**Searching among crystals that contain potassium for a target band gap**

Which of 11 crystals that contain potassium has a band gap of 1.811 eV, to within 0.100 eV? To answer this, the band gap is calculated with revPBE in GPAW 26.7.0 for one candidate at a time. The structures used here are those obtained from a previous relaxation with PBEsol.

The mean atomic mass of each candidate, already known, is listed in the following table.

```
candidate,structure,mean atomic mass (u)
KZnAs,P6_3/mmc,59.80
KNbO3,Amm2,36.00
KCaHfNbO6,F-43m,44.66
KLaSn2Te6,P4/mmm,118.10
KCaNbPbO6,F-43m,47.53
K3TaNb2O9,Cmmm,41.87
KHgAs,P6_3/mmc,104.87
KCaZrNbO6,F-43m,35.93
K2SeBr6,Fm-3m,70.73
K2MgHfO4,C2/m,43.12
KLiTa2Se6,R3,88.18
```

For crystals that contain potassium, earlier results suggest that a higher mean atomic mass usually accompanies a smaller band gap, and the candidates are chosen with this in mind.

1. The search begins with KLiTa2Se6, whose band gap is calculated to be 0.301 eV.
2. To raise the result, the search moves to a lower mean atomic mass, selecting KCaNbPbO6 (47.53 u). The value obtained is 1.908 eV.

Accordingly, this is the crystal that was looked for, and no further candidates need be examined.